# Finding a target mean nearest-neighbour distance among crystals of space group I4/mmm

Here we have 9 crystals of space group I4/mmm. We want one whose mean nearest-neighbour distance is 2.45 Å, give or take 0.04 Å. The runs use PBE in the unnamed plane-wave code, one candidate at a time. Each candidate's mean atomic mass is known in advance. It is listed below.

```
candidate,mean atomic mass (u)
Zr2N2O,45
YGaIn2N4,56
CuAgSn,97
TaBe12,22
Y2Sc3N5,38
Ca2ZnN2,35
MgPb2F6,61
In5Sb3,117
Ti2CdPb,104
```

The mean atomic mass helps us here. In earlier results for crystals of space group I4/mmm, crystals with a higher mean atomic mass mostly also had a larger mean nearest-neighbour distance.

We begin with Ti2CdPb and obtain 2.95 Å. This is too high. So we pick a crystal with a lower mean atomic mass: YGaIn2N4, with 56 u. It gives 2.18 Å. The value is below the target. Next comes MgPb2F6, whose mean atomic mass is higher at 61 u. The result is 2.22 Å. The result is too low. A crystal with a higher mean atomic mass should help. We choose CuAgSn, at 97 u, and get 2.74 Å. This search finds no crystal. The results so far suggest a mean atomic mass between 61 u and 97 u. The rule of the search suggests the same. But no candidate left to try lies in that range. Of all results, MgPb2F6 came closest, at 2.22 Å.